At which thickness of a film with (11-20) faces does the mean nearest-neighbour distance of Al2PN (P3m1) come to 1.984 Å, within 0.003 Å? This is answered with calculations in MACE 0.3.16, using MACE-MPA-0. The available settings are limited to 3.5, 5.2, 7 and 8.7 Å.

We begin with a run at 7 Å. This gives 1.969 Å.
This value is too low. One run does not show which way to go. A second run is therefore made at 3.5 Å. It gives 1.915 Å.
That step led away from the target. The next setting, 8.7 Å, lies on the other side. It yields 1.984 Å.
The result lies within the tolerance. The search took three runs in total.